The biaxial strain in the (110) plane is varied until the minimum direct gap of SrF2 (fluorite) comes to 7.12 eV, within 0.01 eV. The runs use WC in SIESTA 5.4.2. The search is limited to the settings -0.5, 0, +0.5 and +1 %, since runs are possible there and nowhere else.

At -0.5 %, the first value is 7.22 eV. An end setting was tried first, and the value it gave lies above the target. The remaining candidates are therefore all on one side. +0.5 % is next and yields 7.16 eV. A straight line through the last two points crosses the target at about +1.17 %. Of the available settings, +1 % is nearest. It gives 7.12 eV. This is within the tolerance. The search is complete.